At what biaxial strain in the (001) plane does the strain normal to the plane of TaMo3Se2S6 (Pm) come to 0.573 %, within 0.050 %? To answer this, we ran calculations with GFN1-xTB in tblite 0.8.0 at a sequence of settings. The set of settings we were able to run comprises -2, -1, +1 and +2 % and nothing else.

We began at +2 % and obtained -0.505 %.

The value obtained so far was too low, and since a crystal that is stretched in a plane usually gets thinner across it, the search moved to -1 %, which gave 0.267 %.

Following a straight line through the previous two results, we expected to meet the target at about -2.2 %. The closest available setting, -2 %, gave 0.585 %.

That is close enough to the target of 0.573 %, and no further runs were needed.

The runs discussed in this report are summarised below, arranged in the order in which they were performed.

| strain (%) | normal strain (%) |
|---|---|
| 2 | -0.505 |
| -1 | 0.267 |
| -2 | 0.585 |